Goal: a formation energy of −0.448 eV/atom, within 0.070 eV/atom. Candidates: 9 crystals that contain manganese. Method: PW91 in VASP, one candidate per run.

We already have the mean atomic mass for all candidates. They are listed here.

| candidate | mean atomic mass (u) |
|---|---|
| MnHgSe2 (R3m) | 103 |
| MnZnSe2 (R3m) | 70 |
| MnWF6 (R-3) | 44 |
| Na2MnZnO4 (P-6m2) | 29 |
| Mn6NiIr (P-6m2) | 73 |
| Mn6AuIr (P-6m2) | 90 |
| VMnCr4O8 (F-43m) | 32 |
| Mn6PtIr (P-6m2) | 90 |
| MnCdSe2 (R3m) | 81 |

Earlier results for crystals that contain manganese give a useful rule. A higher mean atomic mass mostly comes with a higher formation energy. So the mean atomic mass guides the choice.

1. We calculate MnHgSe2 first. It gives −0.256 eV/atom.
2. Above the target. Next candidate: Mn6PtIr, with a lower mean atomic mass of 90 u. Result: −0.211 eV/atom.
3. Mn6PtIr breaks the rule of thumb. Its result moved away from the target. Clearly mean atomic mass is not the only factor. We go on. Since the result is too high, we choose a crystal with a lower mean atomic mass. This is Mn6NiIr, at 73 u. Its result is −0.135 eV/atom.
4. This is further from the target, not closer. So mean atomic mass does not explain everything. The search continues after Mn6NiIr. Since the result is too high, we choose a crystal with a lower mean atomic mass. This is MnZnSe2, at 70 u. Its result is −0.512 eV/atom.

This is the crystal we wanted. It took four runs.